Screening crystals of space group P4/nmm by longitudinal speed of sound

This search asks which of 11 crystals of space group P4/nmm has a longitudinal speed of sound of 4.06 km/s to within 0.10 km/s. Candidates are calculated one by one with PET-OMAD-S, using UPET 0.3.1.

The table below lists the volume per atom of each candidate, taken from earlier calculations.

```
candidate  volume per atom (Å³)
TiSiSe                   15.716
HfTaC2                   11.521
NaLiTe                   24.436
SrIF                     26.254
BaHI                     27.578
ZrVN                     12.486
WO3                      13.912
MoSiAs                   15.075
BaAgTeF                  24.035
LiBeSb                   17.437
HfTiN2                   10.486
```

In earlier results for crystals of space group P4/nmm, a larger volume per atom usually came with a lower longitudinal speed of sound. The search makes use of this.

1. For HfTiN2, the first candidate, the longitudinal speed of sound is 6.65 km/s.
2. We need a lower value, so we choose LiBeSb with its larger volume per atom of 17.437 Å³. It gives 4.05 km/s.

This crystal is the one we were looking for.